ZnO (wurtzite): finding the pressure that gives a chosen Debye temperature

This section determines the pressure at which ZnO (wurtzite) attains a Debye temperature of 329 K, with a tolerance of 3 K. All runs use PBEsol in Quantum ESPRESSO 7.5. Only the settings 0, 4, 8 and 12 GPa can be computed.

Starting at 0 GPa, we obtain 387 K. The opening run sat at one end of the range of settings. Its value is too high. This leaves only the settings on one side. The search continues with 8 GPa, which yields 349 K. The last two runs define a straight line. It meets the target at roughly 12.2 GPa, so the next run is at 12 GPa. The value is 328 K. This meets the target of 329 K within the tolerance. The search stops after three runs.